For KZnF3 (cubic perovskite), we look for the pressure that gives a band gap of 4.02 eV within 0.01 eV. Each run is a calculation with PBEsol in FLEUR. Before the present calculations, all structures were relaxed with r2SCAN. Only the settings 0, 3, 6 and 12 GPa can be used in the calculations.

Starting at 0 GPa, the value comes out as 3.73 eV. An extreme setting was tried first. Its result falls short of the target, which leaves settings on one side only. Next: 6 GPa, with 3.89 eV. A straight line through the last two runs reaches the target at about 10.9 GPa. The nearest available setting is 12 GPa, which gives 4.02 eV. This result lies within the tolerance of the target, and the search ends here.